Among 13 crystals that contain oxygen, we look for a minimum direct gap of 1.140 eV within 0.200 eV, computing each candidate with PBE+D3(BJ) in CP2K 2026.2. Before the search starts, we list the mean nearest-neighbour distance of each candidate from earlier calculations.

| candidate | mean nearest-neighbour distance (Å) |
|---|---|
| SiGeSn2O8 (Cmm2) | 1.8865 |
| LiBO2 (P3m1) | 1.5184 |
| Ca4Bi2O (I4/mmm) | 2.6993 |
| GaPO4 (I-4) | 1.6006 |
| Ga2SiGeO7 (Cm) | 1.7310 |
| LiSiNO (Pca2_1) | 1.7170 |
| CsSbH2O4 (P2_1) | 1.5198 |
| As2O3 (Fdd2) | 1.8272 |
| CsClO3 (R3m) | 1.8833 |
| LiAlH2CO5 (Imma) | 1.3228 |
| AlGa3O6 (Cm) | 1.8490 |
| LiAsO2 (R-3m) | 2.1953 |
| SrCuBiO3 (Cmcm) | 2.2191 |

Among crystals that contain oxygen, a larger mean nearest-neighbour distance has mostly gone together with a smaller minimum direct gap in earlier results, and the search makes use of this. The search opens with LiBO2. Its minimum direct gap is 4.002 eV. Since the result is too high, we go to a larger mean nearest-neighbour distance: LiAsO2, at 2.1953 Å, gives 1.568 eV. A straight line through the two latest results points to a mean nearest-neighbour distance near 2.3143 Å. Of the candidates left, SrCuBiO3 (2.2191 Å) fits best. It gives 1.537 eV. Too high. Next comes Ca4Bi2O, with a larger mean nearest-neighbour distance of 2.6993 Å. We obtain 1.042 eV. This crystal is the one the search looks for, and the search ends after four runs.